Finding a crystal with a set volume per atom among crystals of space group R-3m

Among 13 crystals of space group R-3m, one with a volume per atom of 8.7 Å³ is sought. The tolerance is 1.0 Å³. Calculations use PET-OMAD-S in UPET 0.3.1 and cover one candidate per run.

For each candidate, the mean atomic mass is already known. It is given below.

| candidate | mean atomic mass (u) |
|---|---|
| Sr2PI | 83 |
| VMoN2 | 44 |
| Ca4Cu2PbBi | 88 |
| Hf3Nb2C5 | 78 |
| K4PBr | 45 |
| Zr3NbC4 | 52 |
| MgGeN2 | 31 |
| VMn4Cr2W | 70 |
| Cd2TeS | 96 |
| ZrHfS4 | 66 |
| Mg | 24 |
| ScAlP2 | 33 |
| B13C2 | 11 |

Earlier results cover crystals of space group R-3m. Within this group, the volume per atom is mostly larger when the mean atomic mass is higher. This trend guides the next choice.

The search starts with Zr3NbC4. The calculated volume per atom is 12.2 Å³.

Too high. The next pick is VMoN2, whose mean atomic mass is lower, at 44 u. It gives 9.2 Å³.

This crystal is the one sought. The search ends after two runs.